# Matching a set band gap within crystals of space group P3m1

The target is a band gap of 1.00 eV, with a tolerance of 0.10 eV, among 9 crystals of space group P3m1. Each candidate is calculated in turn with PBEsol in PySCF. These calculations start from structures that had already been relaxed with PBE. Below, each candidate is shown with its mean atomic mass, which is available in advance.

```
candidate      mean atomic mass (u)
Ge3Sn7Pb2                       122
Cs2ZnCdBr3Cl3                    79
GeSn2Te2Se                      107
Ge3Sn7C2                         89
Cd2PbSeS2                        96
In3Sb2As                        110
ZnPbSe2                         108
La2YScO6                         51
ScAlN2                           25
```

Guided by earlier results for crystals of space group P3m1, the search assumes that a higher mean atomic mass mostly means a smaller band gap.

Starting with GeSn2Te2Se, the calculation gives 0.37 eV.

Since the value is below the target, a candidate with a lower mean atomic mass is chosen: Cd2PbSeS2, at 96 u. Its result is 1.04 eV.

This is the crystal that was looked for, so the search ends here.